Screening crystals that contain gold for a target mean nearest-neighbour distance

I looked for a mean nearest-neighbour distance of 3.06 Å, within 0.02 Å, among 12 crystals that contain gold. Each candidate was calculated in turn, using PBE in GPAW. The table lists the mean atomic mass of each candidate. These values were known beforehand.

| candidate | structure | mean atomic mass (u) |
|---|---|---|
| Au3Pd3Sn2 | Pm | 143.4 |
| Au3PdSn | P3m1 | 163.2 |
| Li3AuBr4 | I4/mmm | 67.2 |
| CdAu | WC type | 154.7 |
| LiAu | R-3m | 102.0 |
| Tl2Au | I4/mcm | 201.9 |
| GaAuTeS | R3m | 106.6 |
| Au3W | Fm-3m | 193.7 |
| K2Au2I3Cl3 | Fmm2 | 95.9 |
| BeAu4S6 | R-3m | 89.9 |
| Ta2Au2P3Cl3 | Amm2 | 95.5 |
| AgAu | R-3m | 152.4 |

Earlier results help here. For crystals that contain gold, those with a higher mean atomic mass mostly show a larger mean nearest-neighbour distance. So the mean atomic mass guides the search.

First up was GaAuTeS. The result was 2.44 Å. That falls short. A crystal with a higher mean atomic mass should help, so I ran Tl2Au, whose mean atomic mass is 201.9 u. It gave 3.07 Å. That matches 3.06 Å within the tolerance. This is the one. It took two runs.